The search covers 12 crystals of two elements, with a target density of 4.56 g/cm³ and a tolerance of 0.30 g/cm³. The density of one candidate at a time is calculated with LDA in ABINIT.

Known values of mean atomic mass for all candidates are given below.

```
candidate	structure	mean atomic mass (u)
CrSi2	P6_222	36
SnO2	rutile	50
BSb	Fmm2	66
PbF2	fluorite	82
SrLi3	Cu3Au type	27
Mn2B	I4/mcm	40
Au2Sn	I4/mmm	171
TaN	zinc blende	97
NbAl	Cmmm	60
TaV	CsCl type	116
HfO2	P4_2/nmc	70
SnS2	Fd-3m	61
```

Earlier results for crystals of two elements show that a higher mean atomic mass mostly comes with a higher density. This trend guides the choice of candidates.

First, Au2Sn is calculated. Its density is 15.04 g/cm³.

Since the value exceeds the target, a crystal with a lower mean atomic mass is chosen next. This is BSb, at 66 u, which gives 5.01 g/cm³.

A straight line through the last two results puts the target at a mean atomic mass of about 61 u. Of the remaining candidates, SnS2 comes nearest (61 u) and gives 4.51 g/cm³.

This crystal therefore meets the criterion, and the search stops after three runs.